To find where the minimum direct gap of Na2La2Si3O10 (I4/mmm) equals 5.431 eV within 0.020 eV, we vary the biaxial strain in the (001) plane and calculate each setting with B3LYP in the unnamed plane-wave code. Before these calculations, the crystal structures are relaxed with r2SCAN. We compute this quantity only at -2.4, -1.6, -0.8 and 0 %.

The first run, at 0 %, gives 5.741 eV. Because the first run sits at an extreme setting and its value exceeds the target, every remaining candidate lies on one side. The next run uses −0.8 % and yields 5.699 eV. We continue in the same direction to −1.6 %, because the last step did not go far enough, and obtain 5.566 eV. Drawing a straight line through the two latest results places the target at about −2.41 %. At the nearest setting, −2.4 %, we find 5.427 eV. This run satisfies the tolerance and completes the search.